# Using the strain along [110] under uniaxial stress to bring the mean nearest-neighbour distance of GaP (zinc blende) to a chosen value

What we set out to find was the strain along [110] under uniaxial stress that brought the mean nearest-neighbour distance of GaP (zinc blende) to 2.3371 Å within 0.0020 Å, using r2SCAN0 calculations in VASP 6.6.1. Only the settings -2, -1, 0, +1 and +2 % are admissible for the calculations.

We started at 0 % and got 2.3495 Å. Since stretching a crystal usually moves its atoms apart, and our value was too high, we went to -2 % next. It came out at 2.3343 Å. Between -2 % and 0 % the result crossed the target, so -1 % came next. That run gave 2.3418 Å. No available setting gave a result within the tolerance of the target. The two neighbours -2 % and -1 % straddled 2.3371 Å, and -2 % was the closer of them, with 2.3343 Å. A straight line through both results crossed the target near -1.6 %.